## A search among crystals that contain vanadium for a given density: progress report

Using PET-OMat-S in UPET 0.3.1, we calculate the density of 12 crystals that contain vanadium one at a time until we find one at 8.6 g/cm³, within 0.2 g/cm³. Below is the mean atomic mass of each candidate, which is available before any of the new calculations.

```
candidate	mean atomic mass (u)
VSnN2 (R-3m)	49.42
Ti2TaVO8 (Immm)	37.97
Nb2VSi5Ge (I4mm)	49.98
Ta4V6SiGe (P-3m1)	94.18
VCo8Si2Ge (Pm)	54.27
NaVSO2 (P4/mmm)	27.60
ZrV2CN2 (P3m1)	38.86
V3As (Pm-3n)	56.94
Zr2HfVN4 (Pmm2)	58.49
HfV3O8 (Pmmm)	38.28
MgVAs2 (P6_3/mmc)	56.27
VZn2AsO7 (Cm)	33.51
```

Earlier results for crystals that contain vanadium show that those with a higher mean atomic mass mostly have a higher density. We use this to guide the choice of candidates.

We started with Ti2TaVO8, which gives 5.7 g/cm³. The result is below the target, which points to a crystal with a higher mean atomic mass. Next is Zr2HfVN4 (58.49 u), giving 8.6 g/cm³. This crystal meets the target within the tolerance, so no further candidates were needed after two runs.